The question is at which biaxial strain in the (0001) plane the density of Zn2SeS (P3m1) reaches 4.513 g/cm³, within 0.007 g/cm³. Calculations with MACE-MPA-0 in MACE answer it. Calculations can be performed at 0, +0.75, +1.5 and +2.25 % and at no other setting.

Run 1: 0 %. Result: 4.561 g/cm³. The last result was too high. It follows from physics that stretching a crystal usually lowers its density. The search accordingly proceeds to +1.5 %. The run gives 4.464 g/cm³.

By a straight line through the last two points, the target lies near +0.74 %. +0.75 % is the nearest setting available. It yields 4.512 g/cm³. The target of 4.513 g/cm³ is met within the tolerance. The search stops here.